## Which of the crystals of space group Cm has the minimum optical phonon frequency we want?

Among 10 crystals of space group Cm, which one has a minimum optical phonon frequency of 96.94 cm⁻¹, within 4.00 cm⁻¹? I find out with PBEsol calculations in Quantum ESPRESSO, one crystal at a time. Earlier calculations give the volume per atom for each candidate, as listed here.

| candidate | volume per atom (Å³) |
|---|---|
| AlIn2AsP2 | 24.416 |
| B4PN3 | 7.270 |
| Sc2AlInN4 | 10.817 |
| In2Se2S | 27.489 |
| Zn3CdSe4 | 23.736 |
| Al2Se2S | 23.389 |
| AlGa2SbP2 | 22.737 |
| In3SbAsP | 29.121 |
| Y2HfGeO7 | 14.960 |
| Ga2Se2S | 23.237 |

I choose the candidates using a trend from earlier results: among crystals of space group Cm, the minimum optical phonon frequency is mostly lower where the volume per atom is larger. I begin the search with Al2Se2S and obtain 50.95 cm⁻¹. Since the value is too low, I move to AlGa2SbP2, whose volume per atom is smaller at 22.737 Å³. The result is 69.68 cm⁻¹. This is too low, so I take a crystal with a smaller volume per atom next: Y2HfGeO7, whose volume per atom is 14.960 Å³. It gives 94.34 cm⁻¹. So this crystal is the one I wanted, and I stop here.